**Worked exercise: searching crystals that contain sulfur for a given band gap**

There are 8 candidates, all of them crystals that contain sulfur. We want one with a band gap of 4.2 eV, accurate to 0.2 eV. The calculations use MN15-L, run in VASP. Before these calculations, all structures had been relaxed with r2SCAN.

For all candidates, the mean atomic mass is known in advance. The values are as follows.

```
candidate         mean atomic mass (u)
PbS (rock salt)                  119.6
ZnPb3S4 (Pm-3m)                  101.9
MgZnSeS (R3m)                     50.2
Zn3PbS4 (Pm-3m)                   66.4
CdSO4 (Cmcm)                      34.7
Ga2InAgS4 (I4/m)                  61.3
CaSO4 (Cmcm)                      22.7
ZnS (rock salt)                   48.7
```

For crystals that contain sulfur, earlier results link the mean atomic mass to the band gap. A higher mean atomic mass mostly comes with a smaller band gap. The search follows this trend. A first calculation for ZnS yields a band gap of 0.8 eV. This is too low. So we choose a crystal with a lower mean atomic mass: CaSO4, with 22.7 u. It gives 5.3 eV. A linear estimate from the last two results suggests a mean atomic mass of about 29.1 u. Among those left, CdSO4 is nearest, at 34.7 u. Its result is 4.1 eV. This is within the tolerance. So this crystal is the one we were looking for.